Calculations with PET-MAD-S 1.6 in UPET are used to find the biaxial strain in the (001) plane at which YScV2O8 (I-4) attains a density of 4.555 g/cm³, to within 0.007 g/cm³. Calculations are available only at the settings -1.5, -0.75, 0, +0.75 and +1.5 %.

Starting at -1.5 %, the calculation returns 4.585 g/cm³.

The value obtained so far is too high. Since stretching a crystal usually lowers its density, the next run uses -0.75 %, which gives 4.551 g/cm³. The target of 4.555 g/cm³ is thereby met within the tolerance, and the search ends after two runs.